Adjustment of the strain along [001] under uniaxial stress to reach a chosen volume per atom for TiSi (Cmmm)

The aim here is to find the strain along [001] under uniaxial stress at which TiSi (Cmmm) has a volume per atom of 14.065 Å³, within 0.007 Å³, using PET-OMAD-S calculations in UPET 0.3.1. The permitted settings are fixed at -3, -2, -1 and 0 %, and no other values can be requested.

The search begins with a run at -2 %. The result is 14.017 Å³. At this point the result is too low. It is known that stretching a crystal usually gives it more volume, so the search moves to 0 %, obtaining 14.087 Å³. Drawing a straight line through the two most recent points suggests about -0.6 %. The closest setting that can be used is -1 %, yielding 14.051 Å³. The workflow reports no suitable setting. The target, 14.065 Å³, falls between the results of the adjacent settings -1 % and 0 %, and neither is within the tolerance. -1 % is the closer, giving 14.051 Å³. A linear estimate puts the crossing at about -0.6 %.